At which pressure does the mean nearest-neighbour distance of WSnO5 (Pm) come to 1.8937 Å, within 0.0008 Å? Calculations with PBE in VASP answer this. Runs are possible at 0, 4, 8, 12 and 16 GPa and at no other setting.

The search begins at 8 GPa. The result is 1.9000 Å. So far the result is too high. It is known that pressure usually brings the atoms closer together, and this points to 16 GPa as the next setting. That run gives 1.8915 Å.

The results at 8 GPa and 16 GPa bracket the target. A run at 12 GPa, between them, gives 1.8935 Å. The value falls within the tolerance of the target, which completes the search in three runs.